## Matching a target density among crystals that contain nitrogen

The aim is to find, among 15 crystals that contain nitrogen, one with a density of 7.27 g/cm³, to within 0.20 g/cm³. Candidates are calculated one after another with LDA, using CP2K.

Each candidate's mean atomic mass is known beforehand:

```json
[
  {"candidate": "TiMoN2 (P-6m2)", "mean atomic mass (u)": 43},
  {"candidate": "ScAl3N4 (Cm)", "mean atomic mass (u)": 23},
  {"candidate": "GaInSbN (Pmm2)", "mean atomic mass (u)": 80},
  {"candidate": "GaInN2 (Cm)", "mean atomic mass (u)": 53},
  {"candidate": "Sc6AlN7 (R-3m)", "mean atomic mass (u)": 28},
  {"candidate": "LaAgNCl (R3m)", "mean atomic mass (u)": 74},
  {"candidate": "V2CN (P4/mmm)", "mean atomic mass (u)": 32},
  {"candidate": "Sb4IN (P3m1)", "mean atomic mass (u)": 105},
  {"candidate": "La3Ni2B2N3 (I4/mmm)", "mean atomic mass (u)": 60},
  {"candidate": "ScGaN2 (R-3m)", "mean atomic mass (u)": 36},
  {"candidate": "GaIn3N4 (Cm)", "mean atomic mass (u)": 59},
  {"candidate": "Sc3AlN4 (Amm2)", "mean atomic mass (u)": 27},
  {"candidate": "YSc4AlN6 (Cm)", "mean atomic mass (u)": 32},
  {"candidate": "ScAlGa2N4 (Pm)", "mean atomic mass (u)": 33},
  {"candidate": "AlSbPN (P3m1)", "mean atomic mass (u)": 48}
]
```

Among crystals that contain nitrogen, a higher mean atomic mass has mostly gone with a higher density in earlier results. The search uses this to pick candidates.

We start with GaInN2. Its density comes out as 6.71 g/cm³. That is below the target, so the next candidate has a higher mean atomic mass: La3Ni2B2N3, at 60 u. It gives 7.36 g/cm³. So this crystal meets the target 7.27 g/cm³, and no further candidates need to be checked.